We next determine the biaxial strain in the (001) plane that gives HfTiSiC (Pmn2_1) a volume per atom of 14.9 Å³, within 0.1 Å³, through a series of SCAN calculations in VASP. Runs are available at -2.4, -1.2, 0, +1.2 and +2.4 % and at no other settings.

At 0 %, the starting point, the result is 14.2 Å³.
The value so far is too low. Since stretching a crystal usually gives it more volume, the next run moved to +1.2 %, which gave 14.5 Å³.
The linear estimate based on the last two runs is about +2.8 %. Running at +2.4 %, the nearest setting on offer, gives 14.9 Å³.
This meets the target of 14.9 Å³ within the tolerance, which concludes the search.